Using PBE+D3(BJ) in CP2K 2026.2, we calculate the uniaxial stress of CuAuSn8 (C222) at several values of the strain along [010] under uniaxial stress until it reaches 0.30 GPa, within 0.05 GPa. Here the available settings are -1, -0.5, +0.5 and +1 %, and results exist for no others.

A first calculation at +1 % yields 0.55 GPa. The result up to now is too high. It is known that more stretching needs more tensile stress, so the setting should be changed in that sense, and we therefore try −0.5 %, obtaining −0.22 GPa.

Drawing a straight line through the last two results, we expect the target near +0.51 %. We therefore run at +0.5 %, the closest available setting, and obtain 0.27 GPa. The result agrees with 0.30 GPa to within the tolerance, and no further runs are needed.